**Selection of a crystal with a required formation energy from crystals that contain magnesium**

Which of 14 crystals that contain magnesium has a formation energy of -2.400 eV/atom, to within 0.100 eV/atom? Candidates are calculated one after another with SevenNet-0 in SevenNet 0.13.0.

For each candidate, the volume per atom is available from earlier work and appears in the table below.

| candidate | structure | volume per atom (Å³) |
|---|---|---|
| MgSnO3 | Cmcm | 11.3 |
| MgTe2 | Pa-3 | 30.1 |
| Na2Mg2CO | R3m | 15.6 |
| MgZn2CdS4 | P3m1 | 22.4 |
| Mg2Zn2SiGeO8 | Imm2 | 10.2 |
| Mg4CdO5 | Immm | 10.5 |
| MgZnSn2O6 | Pmc2_1 | 11.5 |
| MgTiB2O6 | R-3 | 9.4 |
| Mg4ZnCdO6 | C2/m | 10.4 |
| MgSnO3 | R-3 | 11.7 |
| MgSiN2 | R-3m | 8.6 |
| MgTa2O6 | P4_2/mnm | 11.7 |
| Mg2Ge | P6_3/mmc | 19.7 |
| BaSrMgTeO6 | F-43m | 13.5 |

Earlier results for crystals that contain magnesium show that those with a larger volume per atom mostly have a higher formation energy. This trend guides the choice of the next candidate. MgTa2O6 is taken as the starting candidate, and its formation energy is found to be -2.903 eV/atom. Too low. The search turns to BaSrMgTeO6, whose volume per atom of 13.5 Å³ is larger, and finds -2.325 eV/atom. This crystal therefore meets the target of -2.400 eV/atom within the tolerance and is the one sought.